# Finding a crystal with a given maximum zone-centre phonon frequency without LO shift among crystals of space group P2_1/c

Which of 15 crystals of space group P2_1/c has a maximum zone-centre phonon frequency without LO shift of 169 cm⁻¹, within 30 cm⁻¹? To answer this, the maximum zone-centre phonon frequency without LO shift of one candidate after another is calculated with PET-OMat-S in UPET. Previous calculations supply the bulk modulus of all candidates, as shown in the table below.

| candidate | bulk modulus (GPa) |
|---|---|
| YNbO4 | 167.55 |
| TaIrO4 | 236.49 |
| CoAgAs4 | 94.08 |
| SrVAs2 | 36.85 |
| Al9Pt2 | 109.65 |
| NiSeS | 87.38 |
| K2SnI6 | 6.04 |
| HfSnS4 | 61.40 |
| CrSe2O6 | 30.19 |
| MnTeSe | 95.52 |
| TaFeO4 | 192.20 |
| TiNbS4 | 67.99 |
| MnRhS4 | 157.24 |
| VWO4 | 205.29 |
| ScNbO4 | 191.65 |

Earlier results for crystals of space group P2_1/c show that those with a higher bulk modulus mostly have a higher maximum zone-centre phonon frequency without LO shift. This trend guides the choice of the next candidate.

Starting with CrSe2O6, we obtain 964 cm⁻¹. To bring the value down toward the target, we move to a lower bulk modulus with K2SnI6, whose bulk modulus is 6.04 GPa. Its result is 153 cm⁻¹. This crystal meets the requirement, and the search is complete after two runs.